The target is a mean nearest-neighbour distance of 1.8612 Å for Ti4H5 (P-42m), within 0.0010 Å. The setting to vary is biaxial strain in the (001) plane. Each run uses PBEsol in VASP. The settings at which a calculation may be performed are restricted to -3, -1.5, 0, +1.5 and +3 %.

A first calculation at +1.5 % gives 1.8691 Å. So far the result was too high. It is known that stretching a crystal usually moves its atoms apart. That pointed to 0 % as the next setting. The run gave 1.8636 Å. Progress, but not enough. The next run goes further, to −3 %. The result is 1.8521 Å. Now the target is enclosed by the runs at −3 % and 0 %. The next setting, −1.5 %, sits between them. It gives 1.8582 Å. No setting meets the target of 1.8612 Å. The target lies between the results for −1.5 % and 0 %. These two settings are neighbours. Neither result is within the tolerance. The closest is 0 %, at 1.8636 Å. A straight line between the two results reaches 1.8612 Å at about −0.7 %.